We want the biaxial strain in the (110) plane at which HgZnTe2 (P-4m2) has a maximum zone-centre phonon frequency without LO shift of 155.8 cm⁻¹. A deviation of up to 0.6 cm⁻¹ is acceptable. The calculations use PET-OMat-S in UPET. Runs are available only at -3, -1.5, 0, +1.5 and +3 %.

The first run, at 0 %, gives 158.7 cm⁻¹. The value lies above the target. One point does not fix the direction. So we try +1.5 % next, which gives 156.2 cm⁻¹. The target was 155.8 cm⁻¹. This result lies within the tolerance, so we stop after two runs.